At what biaxial strain in the (010) plane does the strain normal to the plane of NaMnPO4 (Pnma) reach 2.63 %, to within 0.30 %? In this example we answer that question with PBEsol calculations in Quantum ESPRESSO. Each calculation has to use one of the settings listed here: -3, -1.5, +1.5 and +3 %.

Starting at -1.5 %, we obtain 1.54 %. With the value currently too low, we can use the fact that a crystal that is stretched in a plane usually gets thinner across it. This points us to -3 %, which gives 3.25 %. The search stops here without a setting that works. For -3 % and -1.5 %, which sit side by side among the available settings, the results lie either side of 2.63 % but both fall outside the tolerance. The better of the two is -3 %, at 3.25 %. A straight line between them crosses the target at about -2.5 %.